## Finding a target mean nearest-neighbour distance among crystals that contain strontium

PET-MAD-S 1.6+D3(BJ) calculations in UPET are used to find, among 13 crystals that contain strontium, one with a mean nearest-neighbour distance of 2.9835 Å. A result within 0.0400 Å counts as a match. Candidates are calculated one by one. The mean atomic mass of each candidate is already known and listed below.

| candidate | structure | mean atomic mass (u) |
|---|---|---|
| Sr4MgZnN4 | Cmmm | 50 |
| SrTiO3 | P4mm | 37 |
| Sr2InSbN4 | C2/m | 58 |
| Sr2ZrTiO6 | Fm-3m | 41 |
| SrTe | rock salt | 108 |
| SrS | rock salt | 60 |
| SrSe | rock salt | 83 |
| Ba3SrF8 | Pm-3m | 54 |
| Sr2HfTiO6 | I4/m | 50 |
| BaSr3F8 | Pm-3m | 46 |
| Sr2MgWO6 | P4/mcc | 48 |
| SrZrAl2O6 | P4/mmm | 33 |
| BaSrHfTiO6 | Pmmm | 55 |

Earlier data on crystals that contain strontium link the mean atomic mass to the mean nearest-neighbour distance. A higher mean atomic mass there mostly means a larger mean nearest-neighbour distance. This directs the search.

Sr2InSbN4 is calculated first. It gives 2.3093 Å. The value falls short. Moving to a higher mean atomic mass, the next candidate is SrSe (83 u). It gives 3.1163 Å. Above the target. The search turns to SrS, whose mean atomic mass is 60 u, a lower value. Its result is 3.0077 Å. This crystal is the one sought. The search ends.